At which biaxial strain in the (010) plane does the strain normal to the plane of Si3GeO8 (P2/m) reach -1.08 %, give or take 0.10 %? Calculations with PBEsol in the unnamed code can answer that. The choice is limited to the settings that can actually be calculated, namely -2, -1, +1 and +2 %.

The search opens at +1 %, with a result of -0.53 %. With the current value too high, we can use a simple physical fact. A crystal that is stretched in a plane usually gets thinner across it. Following this, the search moves to +2 % and obtains -1.02 %. This meets the target of -1.08 % within the tolerance, so no further runs are needed. In all, the search took two runs.